A search for a target density of ZnS (zinc blende) by adjusting the share of S replaced by Se

For ZnS (zinc blende), the share of S replaced by Se is varied until the density reaches 5.21 g/cm³ within 0.06 g/cm³, with each run calculated by LDA in CP2K. The choice is limited to 0, 25, 50, 75 and 100 %, because runs were possible only at these settings.

At 100 %, the first calculation gives 5.49 g/cm³. With the first run at the limit of the range and its value too high, only the settings on the far side were left to try. 75 % came next and gave 5.24 g/cm³. The difference from the target is within the tolerance, and the search was complete after two runs.